The task is to pick from 12 crystals that contain aluminium one whose elastic constant C33 is 107.9 GPa, to within 7.0 GPa. I run SevenNet-0 calculations in SevenNet for one candidate after another. From earlier calculations, the candidates have the following formation energies.

```
candidate           formation energy (eV/atom)
Sc2AlInN4 (P4/mmm)                      -1.105
BaHfAl2O6 (P4/mmm)                      -2.876
Al3CoNiRh (P3m1)                        -0.794
Al3NiPtRh (P3m1)                        -0.916
Al2NiRu (P4/mmm)                        -0.734
ScAlSnPbO6 (R3)                         -2.289
Hf5AlSiC3 (R3m)                         -0.845
YScAl2As4 (I4/mmm)                      -0.763
LaYAl2O6 (P4/mmm)                       -3.283
ScAlAg2O4 (P-3m1)                       -2.098
Al5Co4Ni (P4/m)                         -0.649
AlGaIn3P5 (R3m)                         -0.318
```

Among crystals that contain aluminium, a higher formation energy has mostly gone with a lower elastic constant C33 in earlier results, and this guides my choice.

1. I start with BaHfAl2O6, whose elastic constant C33 comes out as 340.2 GPa.
2. The result is above the target. Next I try AlGaIn3P5, whose formation energy is higher (-0.318 eV/atom), and obtain 106.7 GPa.

This crystal meets the requirement, and the search ends.